**Target mean nearest-neighbour distance of TaWAs2Cl2 (P-6m2) and the corresponding pressure**

We require the pressure that brings the mean nearest-neighbour distance of TaWAs2Cl2 (P-6m2) to 2.623 Å (tolerance 0.002 Å). Runs were made with the unnamed code at the PBE+D3(BJ) level. Runs are limited to 0, 2, 4, 6 and 8 GPa, and no intermediate settings are available.

A first calculation at 2 GPa yields 2.616 Å.

With the current result too low, the search moves to 0 GPa, because pressure usually brings the atoms closer together. The new value is 2.624 Å.

That is close enough to the target, and the search stops at this point.

By interpolation between the runs, the value would be exactly 2.623 Å at roughly 0.25 GPa.